# Band gap among crystals that contain fluorine

We search 17 crystals that contain fluorine for a band gap of 4.512 eV, within 0.300 eV, calculating one candidate at a time with LDA in FLEUR. The crystal structures were relaxed beforehand with r2SCAN.

The mean atomic mass of each candidate is already known and is listed below.

```
candidate  structure  mean atomic mass (u)
CuGePF        P4/mmm                  46.5
ZnF2        fluorite                  34.5
LiF        rock salt                  13.0
CaF2            Pnnm                  26.0
LiAu2F4       spinel                  68.1
CaZn3F8        Pm-3m                  32.4
BaBrF         P4/nmm                  78.7
NaF        rock salt                  21.0
LiAg2F4       spinel                  42.7
CaF2            Pnma                  26.0
MgZnF4        I4_1md                  27.6
ZnF2        P4_2/mnm                  34.5
BaIF          P4/nmm                  94.4
CaF2          rutile                  26.0
TlCoF3        P4/mmm                  64.1
PbF2        P4_12_12                  81.7
K2PbClF6       Fm-3m                  43.5
```

The choice is guided by earlier results for crystals that contain fluorine, in which a higher mean atomic mass mostly coincides with a smaller band gap.

The first candidate is LiF, with a band gap of 9.146 eV.

Above the target, the search moves to a higher mean atomic mass and takes K2PbClF6 (43.5 u). This gives 0.000 eV.

A straight line through the last two results puts the target at a mean atomic mass of about 28.5 u. Of the remaining candidates, MgZnF4 comes nearest (27.6 u) and gives 4.550 eV.

This result lies within the tolerance, so this crystal is the one looked for.